## Crystals that contain niobium screened for a wanted density of states near the Fermi level

This section identifies which of 13 crystals that contain niobium has a density of states near the Fermi level of 0.64 states/eV per atom, within 0.03 states/eV per atom. We calculated candidates one by one with PBEsol in GPAW.

The candidates and their mean nearest-neighbour distance, taken from earlier calculations, are given below.

```
candidate           mean nearest-neighbour distance (Å)
Zr3Nb3SnSb (R3)                                    2.76
NbCd3 (Cu3Au type)                                 2.99
HfNb2CN2 (P-3m1)                                   2.20
TaNb4Ru5 (P2/m)                                    2.63
Nb4P2O (P-6m2)                                     2.25
NbMo5 (Cmmm)                                       2.70
ZrNbC2 (R-3m)                                      2.26
NbVGa6 (C2/m)                                      2.63
NbRu (P4/mmm)                                      2.72
NbCoRu2 (P4/mmm)                                   2.67
NbW (P4/mmm)                                       2.67
Hf2TaNbN4 (Pmm2)                                   2.21
NbAlRu2 (P4/mmm)                                   2.64
```

For crystals that contain niobium, earlier results show that the density of states near the Fermi level is mostly higher where the mean nearest-neighbour distance is larger. The search made use of this.

We began with Zr3Nb3SnSb, which gives 1.36 states/eV per atom.

The result exceeds the target. ZrNbC2, with its smaller mean nearest-neighbour distance of 2.26 Å, gives 0.31 states/eV per atom.

The result falls short of the target. TaNb4Ru5, with its larger mean nearest-neighbour distance of 2.63 Å, gives 0.67 states/eV per atom.

This is the crystal that was sought.